The goal is the pressure at which TaC (rock salt) has a mean nearest-neighbour distance of 2.232 Å, to within 0.001 Å. Runs use PBE in Quantum ESPRESSO. Runs are only possible at the settings 0, 2.5, 5, 7.5 and 10 GPa.

A first run at 0 GPa yields 2.237 Å. The current result is too high, and pressure usually brings the atoms closer together. The search therefore moves to 5 GPa and obtains 2.226 Å. A straight line through the last two runs reaches the target at about 2.3 GPa. The nearest available setting is 2.5 GPa, which gives 2.232 Å. This is within the tolerance, so the search ends.

All runs from this page are collected below in the order they were carried out.

```
pressure (GPa)  mean nearest-neighbour distance (Å)
0                                             2.237
5                                             2.226
2.5                                           2.232
```